At which pressure does Zr2HfGeO8 (Amm2) have a lattice parameter a of 3.5524 Å, within 0.0010 Å? To be answered by PET-OMat-S+D3(BJ) calculations in UPET 0.3.1. Runs are available only at 0, 1.5, 3, 4.5 and 6 GPa.

Initial setting 0 GPa, result 3.5747 Å. Value so far is too high. Since pressure usually shortens the lattice parameters, the next setting is 3 GPa, which gives 3.5595 Å. From a linear fit to the last two runs, target near 4.4 GPa. Closest setting 4.5 GPa gives 3.5526 Å. The result is close enough to 3.5524 Å. Search ends.